Calculations with the unnamed code at the PBE level were used to find the pressure for which the density of Co3Cu5 (P-6m2) lies within 0.030 g/cm³ of 8.587 g/cm³. I could run the calculations only at the following settings: 0, 4, 8 and 12 GPa.

At 0 GPa, the first calculation yielded 8.140 g/cm³. The last result was too low, and because pressure raises the density, the following run used 4 GPa. It returned 8.372 g/cm³. A straight line through the last two runs reaches the target at about 7.7 GPa. The nearest available setting is 8 GPa, and it gave 8.582 g/cm³. With this value inside the tolerance, I ended the search, having made three runs.